We look for the biaxial strain in the (0001) plane that brings the maximum zone-centre phonon frequency without LO shift of HfS2 (CdI2 type) to 337.96 cm⁻¹, with a tolerance of 0.70 cm⁻¹, using PBE+D3(BJ) calculations in VASP. Calculations can only be run at the following settings: -0.8, 0, +0.8 and +1.6 %.

The first calculation is made at 0 % and gives 333.32 cm⁻¹. Since the value is too low and one run cannot indicate the direction, we try -0.8 % next. This gives 337.72 cm⁻¹. This result is close enough to the target, so no further runs are needed.